Selecting, from films that contain zirconium, a crystal of given surface energy

This section searches 12 films that contain zirconium for one whose surface energy equals 1.854 J/m², allowing a deviation of 0.050 J/m². Each candidate is calculated separately in the unnamed code with r2SCAN+rVV10.

Values of the mean nearest-neighbour distance, obtained in earlier calculations, are available for all candidates and are given below.

```
candidate         crystal structure    film  mean nearest-neighbour distance (Å)
ZrRuP(001)                     Pnma   3.6 Å                                 2.41
ZrNi2Si2(100)                I4/mmm   5.6 Å                                 2.33
ZrHfTiN3(010)                  Imm2   9.0 Å                                 2.14
ZrTi5N6(100)                   C2/m   6.4 Å                                 2.09
ZrGe2O6(11-20)                P-31m   9.8 Å                                 1.87
ZrFe6Ge4(0001)                 R-3m  19.7 Å                                 2.53
ZrTiO4(100)                    Pmma   9.7 Å                                 1.94
Zr2TaSiC4(11-20)               P3m1   8.5 Å                                 2.00
ZrZnN2(11-20)                  P3m1   8.2 Å                                 1.96
ZrO2(100)                    Pca2_1  13.3 Å                                 2.02
ZrTi3O8(100)                   Cmmm   9.9 Å                                 1.89
ZrSiO4(001)                  I4_1/a  10.5 Å                                 1.73
```

As earlier results for films that contain zirconium show, those with a larger mean nearest-neighbour distance mostly have a higher surface energy as well, and this relationship informs the order in which candidates are examined.

As the first candidate, Zr2TaSiC4(11-20) is calculated, yielding a surface energy of 1.769 J/m². To raise the result, a candidate with a larger mean nearest-neighbour distance is selected, namely ZrO2(100) (2.02 Å). It yields 1.758 J/m². This departs from the rule of thumb: the result for ZrO2(100) lies further from the target, so factors other than the mean nearest-neighbour distance must also play a part. Since the result falls short of the target, the next candidate is chosen with a larger mean nearest-neighbour distance. This is ZrHfTiN3(010), with a mean nearest-neighbour distance of 2.14 Å, and its calculation yields 1.860 J/m². As this value is within the tolerance of the target, the search is concluded, and this crystal is the one sought.